For ScN (zinc blende), the share of Sc replaced by In is adjusted until the calculated density lies within 0.200 g/cm³ of 6.279 g/cm³. All runs use LDA in SIESTA. Only the settings 0, 25, 50, 75 and 100 % can be computed.

A first calculation at 50 % returns 5.349 g/cm³. The value is below the target. To find which way the setting must move, a second run is made at 0 %, which gives 3.524 g/cm³.

A straight line through the two most recent runs puts the target at roughly 75 %. The next run uses 75 %, the closest possible setting, and yields 6.184 g/cm³. The tolerance is met, and no further runs are needed. The search took three runs.